The question is which of the 8 films that contain copper reaches a net spin moment per atom of 0.322 μB within 0.020 μB. Each candidate gets its own calculation with optB86b-vdW in VASP. The crystal structures used here were relaxed beforehand with PBEsol.

The candidates and their densities of states near the Fermi level from earlier calculations are listed in the table.

| candidate | crystal structure | film | DOS within 0.2 eV of the Fermi level (states/eV per atom) |
|---|---|---|---|
| AlCo2Cu(001) | C2/c | 8.3 Å | 1.047 |
| NiCuRu(010) | Imm2 | 9.0 Å | 1.425 |
| ZrTiCu(001) | – | 11 Å, Ti at the surface | 1.035 |
| CoCu(11-20) | WC type | 8.6 Å | 1.081 |
| NiCu4Ru2(001) | – | 8 Å, Ru at the surface | 1.346 |
| NiCu(11-20) | WC type | 8.6 Å | 1.149 |
| Ni2Cu(001) | – | 10 Å, Cu at the surface | 1.227 |
| ZrHfCu(001) | – | 11 Å, Hf at the surface | 1.354 |

Earlier results on films that contain copper give a trend. Where the density of states near the Fermi level is higher, the net spin moment per atom is mostly smaller. The choice of candidate follows it.

1. The first candidate is AlCo2Cu(001). Its net spin moment per atom comes out at 0.564 μB.
2. The result lies above the target. Next is Ni2Cu(001), with a higher density of states near the Fermi level of 1.227 states/eV per atom. It gives 0.316 μB.

This is the crystal that was sought. The search ends.